**Finding the biaxial strain in the (001) plane that gives FePt (P4/mmm) the wanted maximum atomic spin moment**

Here's a search for the biaxial strain in the (001) plane at which FePt (P4/mmm) has a maximum atomic spin moment of 2.863 μB (tolerance 0.004 μB). All runs are PBEsol, done in Quantum ESPRESSO 7.5. For reference, the setup only allows runs at -0.8, 0, +0.8 and +1.6 %.

At +1.6 %, the first calculation comes out at 2.949 μB. That first value was too high, and because it came from the setting at the edge of the range, there's just one direction left to try. +0.8 % came next and gave 2.924 μB. Drawing a straight line through the last two results puts the target at roughly −1.15 %. The closest available setting, −0.8 %, gives 2.866 μB. Good enough, as it's inside the tolerance, and the search ends there.